Problem: which of 16 crystals that contain osmium has a density of 9.40 g/cm³, within 0.40 g/cm³? The density is calculated with PBEsol in VASP 6.6.1, one candidate at a time. Each candidate's mean atomic mass is listed here:

| candidate | structure | mean atomic mass (u) |
|---|---|---|
| Ti2RuOs | Heusler | 97 |
| Sr2ZrOsO6 | P4/mmm | 55 |
| LaYMgOs | F-43m | 111 |
| OsSe2 | rutile | 116 |
| AlOs2W | Heusler | 148 |
| ZnOsAs2 | R3m | 101 |
| Al2CoOs | P4/mmm | 76 |
| Li2TaOsS6 | R3 | 58 |
| La3Fe4Os4B6 | Fmm2 | 86 |
| Al4Ru3Os | Im-3m | 75 |
| Li2NbOsO6 | R-3 | 39 |
| GdOs2Si2 | I4/mmm | 119 |
| CoOs | P-6m2 | 125 |
| NaOs2O6 | Fd-3m | 55 |
| YOs2Si2 | I4/mmm | 105 |
| Na2OsBr6 | Fm-3m | 80 |

Guide for the choice: in earlier results for crystals that contain osmium, the density is mostly higher where the mean atomic mass is higher.

For Sr2ZrOsO6, the first candidate, the calculation gives 6.99 g/cm³. Below the target: a higher mean atomic mass is needed, and Al4Ru3Os, at 75 u, gives 9.42 g/cm³. Here the crystal meets the target of 9.40 g/cm³, and no further candidates need checking.